Which of 13 films that contain phosphorus has an electron affinity of 3.860 eV, within 0.100 eV? The electron affinity is calculated with HSE06 in VASP 6.6.1, one candidate at a time. Before these calculations, the structures had already been relaxed with PBE.

Previous work has computed the band gap for each candidate. The table collects these values.

```
candidate          crystal structure                   film  band gap (eV)
Li2Zn2AsP(11-20)                 R3m                  4.1 Å          2.268
Al5B5As8P2(11-20)                  –  9 Å, P at the surface          1.031
AlGaPN(11-20)                   P3m1                  7.1 Å          1.945
Al5AsP3N(100)                      –  8 Å, N at the surface          2.047
Al3AsP2(11-20)                  P3m1                  5.9 Å          1.034
AlInAsP(11-20)                   R3m                 10.3 Å          1.516
Al2AsP(11-20)                   P3m1                  7.9 Å          2.514
Na2InCuP2(001)                 P-4m2                  7.1 Å          0.815
Al5SbAs3P(010)                  Imm2                  8.2 Å          1.448
InBPN(11-20)                     R3m                  5.1 Å          0.642
Ga2In2AsP3(11-20)                R3m                 10.2 Å          1.613
Al3SbAsP(010)                   Imm2                  4.1 Å          2.099
AlIn4As2P3(11-20)                R3m                  8.4 Å          1.889
```

Past calculations on films that contain phosphorus point to a trend. A larger band gap mostly comes with a smaller electron affinity. This guides the choice of candidates.

We start with AlIn4As2P3(11-20). The calculation gives 3.729 eV. The result is too low. The next pick is Ga2In2AsP3(11-20), with a smaller band gap of 1.613 eV. It returns 3.892 eV. That makes this crystal the answer. It took two runs to find it.